The mean nearest-neighbour distance of ZrSnSe2S2 (single layer) as a function of share of Se replaced by Te

Using GPAW 26.7.0 with PBEsol, we search for the share of Se replaced by Te giving ZrSnSe2S2 (single layer) a mean nearest-neighbour distance of 2.577 Å, within 0.005 Å. Any run has to use one of 0, 25, 50, 75 and 100 %.

The first run, at 75 %, gives 2.635 Å. Too high so far. To find the right direction, a second run at 25 % is made, giving 2.592 Å. A straight line through the last two runs reaches the target at about 8 %. The nearest available setting is 0 %, which gives 2.568 Å. Closest to 2.577 Å is 0 %, with 2.568 Å, but it still lies outside the tolerance, as does its neighbour in the pair 0 % and 25 %. The target lies between their results. Drawing a straight line between them, it would be met at about 9 %.